The search varies the biaxial strain in the (001) plane until the volume per atom of Zr4CN3 (Pm-3m) matches 11.916 Å³ within 0.060 Å³, using PBEsol in VASP 6.6.1. Runs are possible at -4.5, -3, -1.5 and 0 % only.

A first run at 0 % returns 12.037 Å³.

So far the result is too high, and stretching a crystal usually gives it more volume. The next run therefore uses −3 % and yields 11.460 Å³.

Since the results at −3 % and 0 % bracket the target, the search continues at −1.5 %, between the two. This gives 11.744 Å³.

The search ends without a match. The results for −1.5 % and 0 %, two adjacent settings, enclose 11.916 Å³ but both miss the tolerance. Of the two, 0 % comes closest with 12.037 Å³. Interpolating linearly between them gives an estimate of about −0.6 %.